At which share of Ge replaced by Si does the lattice parameter c of TiVGe2 (Pmm2) reach 5.00 Å, within 0.01 Å? Calculations with PBEsol in VASP answer this. Each candidate setting must come from this list: 0, 25, 50, 75 and 100 %.

The search opens at 100 % with a result of 4.84 Å. No setting lies past the first one, and that first run gives a value that is too low. The search therefore turns to the remaining side and tries 50 %, which produces 4.92 Å.

Still short of the target, we push on to 25 %, which returns 4.97 Å. Fitting a straight line to the last two runs, we expect the target at about 10 %. The run at 0 %, the nearest setting, returns 5.00 Å. The value falls inside the tolerance around the target, which ends the search after four runs.